Among 11 crystals of four elements, we searched for one with an effective electron mass of 0.121 mₑ, within 0.020 mₑ, calculating one candidate at a time with VASP at the PBE level.

Earlier calculations provide the minimum direct gap for every candidate, as summarized below.

```
candidate           minimum direct gap (eV)
AlGaIn4P6 (Pm)                        0.807
LuNb2AlO8 (Cm)                        3.388
Mg5Te2SeS2 (I-4m2)                    1.919
YScInN3 (Pm)                          1.310
SrCaHf2O6 (Cmmm)                      3.790
MgPbTeSe (R3m)                        0.943
LaInCu2O4 (C2/m)                      1.194
Al3Ga3Sb2As4 (Cm)                     0.459
NaNbBi2O6 (P4mm)                      1.832
ZrHfSn2O8 (C2/m)                      2.083
TiAg2WS6 (R3)                         0.651
```

Earlier results for crystals of four elements show that those with a larger minimum direct gap mostly have a larger effective electron mass. This guides the choice among the candidates. Calculated first, LuNb2AlO8 has an effective electron mass of 1.275 mₑ. With the result above the target, we turned to Al3Ga3Sb2As4, whose minimum direct gap of 0.459 eV is smaller, and found 0.045 mₑ. On a linear estimate, the target should be met at a minimum direct gap near 0.640 eV. TiAg2WS6, with a minimum direct gap of 0.651 eV, is the nearest of the remaining crystals and gives 0.610 mₑ. The search therefore concludes without finding a suitable crystal. According to the guiding rule and the values obtained so far, the minimum direct gap of the wanted crystal should lie between 0.459 eV and 0.651 eV, but every untried candidate lies outside this window. The nearest value, 0.045 mₑ, was found for Al3Ga3Sb2As4.